The aim is to identify, among 10 crystals that contain nickel, a crystal whose mean nearest-neighbour distance is 2.4671 Å to within 0.0100 Å. Candidates are calculated one after another with PBE using VASP 6.6.1. The mean atomic mass of each candidate is already known and is listed below.

```
candidate    structure  mean atomic mass (u)
CaNi2O4         I4_1/a                 31.64
Ta2Ni           I4/mcm                140.20
Fe2Co3Ni            Cm                 57.86
FeNi          I4_1/amd                 57.27
YNi               Pnma                 73.80
Zr2NiPtSn2         R3m                112.27
Ni5CuBi2          Amm2                 96.87
TiNiSi2         Pmn2_1                 40.68
Co2NiCu3        P4/mmm                 61.20
CoNi2Pt3Si3       P3m1                 93.98
```

The search draws on a tendency seen in earlier results for crystals that contain nickel, where those with a higher mean atomic mass mostly also have a larger mean nearest-neighbour distance. The first candidate is CaNi2O4, with a mean nearest-neighbour distance of 1.9179 Å. Since the result is below target, Zr2NiPtSn2 is chosen for its higher mean atomic mass of 112.27 u. It gives 2.6818 Å. A straight line through the last two results puts the target at a mean atomic mass of about 89.61 u. Of the remaining candidates, CoNi2Pt3Si3 comes nearest (93.98 u) and gives 2.3906 Å. The straight line through the two most recent results reaches the target at a mean atomic mass of about 98.78 u. Ni5CuBi2, whose mean atomic mass of 96.87 u is nearest, yields 2.5627 Å. The search ended without a match. Taken together, the results so far and the search rule place the wanted crystal at a mean atomic mass between 93.98 u and 96.87 u, but none of the untried candidates falls in that range. The closest result was that of CoNi2Pt3Si3, at 2.3906 Å.